Sought here is the share of Si replaced by Sn that gives Si3Ge3N8 (R-3m) a lattice parameter a of 6.159 Å within 0.020 Å. The values come from PBE in GPAW. Runs are possible only at 0, 33.3, 66.7 and 100 %.

The search begins at 33.3 %, with a result of 5.849 Å.

Since the value is too low and a single run cannot tell the direction, 66.7 % is tried next, giving 6.028 Å.

From the last two results, a straight line suggests roughly 91 %. The nearest choice is 100 %, which gives 6.153 Å.

The target of 6.159 Å is met within the tolerance, and the search is complete after three runs.